# Which of the crystals with the rock-salt structure has the wanted longitudinal speed of sound?

The task is to find which of 12 crystals with the rock-salt structure has a longitudinal speed of sound of 5.7 km/s, within 0.1 km/s. For this, the longitudinal speed of sound of one candidate after another is calculated with LDA, using SIESTA. Earlier calculations have provided the mean nearest-neighbour distance of all candidates. They are collected in the following table.

```
candidate,mean nearest-neighbour distance (Å)
InN,2.31
ZnO,2.11
SnBi,3.12
GeTe,2.96
SnSe,2.97
MgS,2.58
BaO,2.72
TiAs,2.55
TaN,2.17
TaC,2.21
ZnTe,2.83
NbGe,2.59
```

Among crystals with the rock-salt structure, a larger mean nearest-neighbour distance has mostly been found together with a lower longitudinal speed of sound in earlier results. The search is guided by this rule.

The first candidate is InN, for which a longitudinal speed of sound of 6.2 km/s is obtained. A larger mean nearest-neighbour distance should bring the value down, so TiAs is chosen, with 2.55 Å. Its result is 6.0 km/s. A linear estimate from the last two results gives a mean nearest-neighbour distance of about 2.91 Å for the target. Among those left, GeTe is nearest with 2.96 Å. It gives 4.4 km/s. By a linear estimate through the last two points, a mean nearest-neighbour distance of about 2.63 Å would be needed. Of the candidates not yet calculated, NbGe comes nearest, at 2.59 Å, and its result is 5.7 km/s. The crystal that was sought has thus been found.